At which biaxial strain in the (001) plane does the in-plane stress of TaNb2N3 (Pmn2_1) reach −5.74 GPa, within 1.00 GPa? I answered this with r2SCAN calculations in VASP. I have -1.6, -0.8, +0.8 and +1.6 % to choose from when setting up runs, and nothing in between.

First run: +0.8 %, result 6.03 GPa. The result so far is too high. Since more stretching needs more tensile stress, I moved to −1.6 %, which gives −13.05 GPa. A straight line through the last two runs reaches the target at about −0.68 %. The nearest setting available is −0.8 %, which gives −6.37 GPa. That is within the tolerance, so the search ends here.